The task is to find the thickness of a film with (110) faces that brings the band gap of CdTe (zinc blende) to 1.957 eV, within 0.030 eV. Each run is a PBEsol calculation in Quantum ESPRESSO. Runs are available only at 4.6, 6.9, 9.1 and 11.4 Å.

The starting point is 9.1 Å. There the value is 1.413 eV. Too low so far. We cannot yet tell which way to move. The second run, at 11.4 Å, yields 1.275 eV. The last step went the wrong way. So the next run is at 4.6 Å, on the other side. It gives 1.960 eV. This meets the target within the tolerance. The search took three runs.